## Finding a target electron affinity among sheets that contain arsenic

Target electron affinity: 3.73 eV, within 0.03 eV. Candidates: 10 sheets that contain arsenic. Calculated one by one, r2SCAN, VASP 6.6.1. Structures were relaxed beforehand with a different method, PBE.

Known from earlier runs: the band gap of each candidate. See the table.

| candidate | band gap (eV) |
|---|---|
| As4Se5S | 2.11 |
| As2Te3 | 0.69 |
| Si2AsP | 2.08 |
| Bi2As4Te3Se6 | 0.87 |
| BiAsTe2Se | 0.74 |
| As2SeS2 | 2.27 |
| Ge2AsP | 1.81 |
| GeAs | 1.75 |
| As4SeS5 | 2.48 |
| As2Se2S | 2.17 |

Earlier results on sheets that contain arsenic: as the band gap rises, the electron affinity mostly falls. A larger band gap usually means a smaller electron affinity. This guides which candidate to try. Ge2AsP first. Result: 3.85 eV. Too high. Next comes Si2AsP, whose band gap is larger at 2.08 eV. Its result is 3.82 eV. Over target, so larger band gap next. Candidate As2SeS2, band gap 2.27 eV. Result: 3.68 eV. From the last two results, a straight line points to a band gap of about 2.20 eV. Ran As2Se2S (2.17 eV): 3.68 eV. Under target, so smaller band gap next. Candidate As4Se5S, band gap 2.11 eV. Result: 3.70 eV. This is the one. We stop here.